## The lattice parameter c of Ga3AsP2 (Cmc2_1) as a function of share of Ga replaced by In

This section reports on a search for the share of Ga replaced by In at which Ga3AsP2 (Cmc2_1) attains a lattice parameter c of 6.8483 Å, with a tolerance of 0.0200 Å. All runs use PET-OMAD-S in UPET. Calculations can be carried out only at the following settings: 0, 16.7, 66.7, 83.3 and 100 %.

The initial run was made at 83.3 % and produced 6.8066 Å. The result lies below the target. Since one run alone does not indicate the direction of change, a further calculation was performed at 100 %. It gave 6.8969 Å. The search ends without a setting that satisfies the tolerance. The target of 6.8483 Å falls between the results for the adjacent settings 83.3 % and 100 %, and both remain outside the tolerance. Of these, 83.3 % comes closest, giving 6.8066 Å. A straight line between the two results would reach the target at about 91 %.